For BaTi2PbO6 (Amm2), which pressure gives a minimum direct gap of 1.892 eV, within 0.030 eV? We answer this with calculations in Quantum ESPRESSO, using PBEsol. A run may be requested at 0, 5, 10 and 20 GPa, but not at any other setting.

At 0 GPa, the starting point, the result is 2.467 eV. With the first setting already at the limit of the range and its result too high, every remaining candidate lies on one side. Next in line is 10 GPa, with a result of 2.047 eV. The direction was right, but the step fell short, so we continue to 20 GPa. The result is 1.877 eV. The value lies inside the tolerance, so the search finishes with three runs. Between the runs, the value should equal 1.892 eV exactly at about 19.12 GPa, by interpolation.